# Matching a wanted maximum zone-centre phonon frequency without LO shift within a set of crystals that contain indium

The question was which of 12 crystals that contain indium had a maximum zone-centre phonon frequency without LO shift of 278 cm⁻¹, within 10 cm⁻¹. The maximum zone-centre phonon frequency without LO shift was calculated with PET-OMat-S in UPET 0.3.1, one candidate at a time.

The table below lists the mean atomic mass of the candidates, which was known before the search began.

| candidate | mean atomic mass (u) |
|---|---|
| InNi4 (P-6m2) | 70 |
| InCuAg4Sn2 (Pm) | 106 |
| InNiCu2 (P4/mmm) | 75 |
| In2CuAuSn6 (C2) | 120 |
| Al3In2P5 (R3m) | 47 |
| EuAl2In2 (Imm2) | 87 |
| InCuSe2 (R3m) | 84 |
| AlIn5Sb3As3 (P3m1) | 99 |
| Ga2InCuTe4 (I-42m) | 104 |
| Li4InAuPb2 (R-3m) | 94 |
| In8AsN7 (Fmm2) | 68 |
| GaInN2 (Cm) | 53 |

The selection was guided by earlier results for crystals that contain indium, in which the maximum zone-centre phonon frequency without LO shift was mostly lower where the mean atomic mass was higher.

For Al3In2P5, the first candidate, the maximum zone-centre phonon frequency without LO shift was 454 cm⁻¹. This was too high, so a crystal with a higher mean atomic mass was taken next: InNi4, whose mean atomic mass was 70 u. It gave 275 cm⁻¹. It was thus the crystal that had been looked for, with a result matching the target of 278 cm⁻¹.